The question considered is which pressure brings the lattice parameter b of H4C9N2O (C2/m) to 15.4832 Å, with a tolerance of 0.0200 Å. It is answered by r2SCAN+D4 calculations in the unnamed code. The search is restricted to the computed settings, namely 0, 2, 4 and 6 GPa.

At 2 GPa, the initial calculation yields 15.7330 Å.

As pressure usually shortens the lattice parameters, and the value obtained so far was too high, the search continued with 4 GPa. The result was 15.5892 Å.

A straight line through the last two runs reaches the target at about 5.5 GPa. The nearest available setting is 6 GPa, which gives 15.4834 Å.

With 15.4834 Å at 6 GPa, the target of 15.4832 Å is met. In total, three runs were required.